**Screening crystals that contain tin for a desired mean nearest-neighbour distance**

Among 10 crystals that contain tin, a crystal is sought whose mean nearest-neighbour distance is 2.2601 Å, within 0.0300 Å. Each candidate is calculated in turn with r2SCAN, using VASP. The mean atomic mass is already known for each candidate and is listed below.

| candidate | structure | mean atomic mass (u) |
|---|---|---|
| Co2Sn | P6_3/mmc | 78.86 |
| ZnCuSn4O10 | Amm2 | 47.73 |
| ZrHf2SnO8 | I-42m | 57.91 |
| Sn5Se4S | Immm | 94.15 |
| HfSnSe4 | Cmmm | 102.18 |
| ZrSnSe4 | I-4 | 87.64 |
| Sn2Se3S | R-3m | 84.40 |
| Sc2ZnSnN4 | Pm | 41.25 |
| MgSnSeC | Amm2 | 58.50 |
| Zn2SnTe2Se | Cm | 97.27 |

The choice is guided by earlier results for crystals that contain tin: in these, a higher mean atomic mass mostly accompanies a larger mean nearest-neighbour distance.

1. The first candidate is Zn2SnTe2Se, whose mean nearest-neighbour distance comes out as 2.6256 Å.
2. This is too high, so a crystal with a lower mean atomic mass is taken next: Co2Sn, whose mean atomic mass is 78.86 u. It gives 2.5139 Å.
3. The value lies above the target. The next candidate has a lower mean atomic mass: ZrHf2SnO8, at 57.91 u, which gives 2.0290 Å.
4. The result falls short of the target, so the search turns to a higher mean atomic mass. With MgSnSeC, whose mean atomic mass is 58.50 u, the value is 2.2789 Å.

This crystal fulfils the requirement. No further candidates are examined.